What biaxial strain in the (0001) plane brings the band gap of HfSiC2 (P6_3mc) to 0.766 eV, within 0.020 eV? This was settled by calculations with PBEsol, using VASP. No runs can be made at settings other than -2.25, -1.5, -0.75 and 0 %.

A first run was made at −0.75 % and gave 0.883 eV. Too high a value was obtained, and one run does not show which way to go. A second run at −1.5 % gave 0.759 eV. With this result the target of 0.766 eV is reached within the tolerance, and the search was ended after two runs.